**Finding the share of Ge replaced by Sn that gives SiGe3 (R3m) the wanted lattice parameter b**

Calculations with the unnamed code at the PBE level are employed to determine the share of Ge replaced by Sn at which the lattice parameter b of SiGe3 (R3m) equals 4.3394 Å within 0.0200 Å. Because runs can be performed only at 0, 33.3, 66.7, 83.3 and 100 %, the discussion that follows is confined to these settings.

The opening run is made at 33.3 % and returns 4.1731 Å. This value is too low, and since a single run cannot show which direction to take, a second run is made at 66.7 %, giving 4.3429 Å. Since this meets the target of 4.3394 Å within the tolerance, the search ended here, having required two runs in all.